**Searching films that contain gallium for a target ionisation energy**

The task is to find which of 10 films that contain gallium has an ionisation energy of 7.056 eV, within 0.070 eV. We calculate the ionisation energy for one candidate at a time with PBE0@PBE in GPAW. The geometries come from an earlier relaxation with PBEsol. Earlier calculations give the band gap for each of the candidates, as listed below.

<table>
<tr><th>candidate</th><th>crystal structure</th><th>film</th><th>band gap (eV)</th></tr>
<tr><td>AlGa2As3(010)</td><td>Imm2</td><td>18.1 Å</td><td>2.178</td></tr>
<tr><td>GaInO3(0001)</td><td>R-3</td><td>14.1 Å</td><td>4.065</td></tr>
<tr><td>Ga3InP4(010)</td><td>Cm</td><td>7.8 Å</td><td>2.595</td></tr>
<tr><td>Li2Ga2SeS3(11-20)</td><td>–</td><td>8 Å, Se at the surface</td><td>3.772</td></tr>
<tr><td>AlGa2N3(11-20)</td><td>P3m1</td><td>4.7 Å</td><td>3.299</td></tr>
<tr><td>GaAs(10-10)</td><td>wurtzite</td><td>13.9 Å</td><td>2.120</td></tr>
<tr><td>LiGaS2(010)</td><td>Pna2_1</td><td>15.8 Å</td><td>4.797</td></tr>
<tr><td>GaAlAs2(010)</td><td>Pmc2_1</td><td>20.8 Å</td><td>2.495</td></tr>
<tr><td>AlGaSbP(11-20)</td><td>R3m</td><td>8.2 Å</td><td>2.072</td></tr>
<tr><td>GaN(11-20)</td><td>wurtzite</td><td>11.1 Å</td><td>3.782</td></tr>
</table>

Earlier results for films that contain gallium show that those with a larger band gap mostly have a higher ionisation energy. We use this to guide the choice.

1. The search begins with AlGa2N3(11-20). Its ionisation energy is 6.723 eV.
2. Since the result is too low, the next candidate should have a larger band gap. We take Li2Ga2SeS3(11-20) (3.772 eV) and get 7.094 eV.

This is the one we were looking for, found after two runs.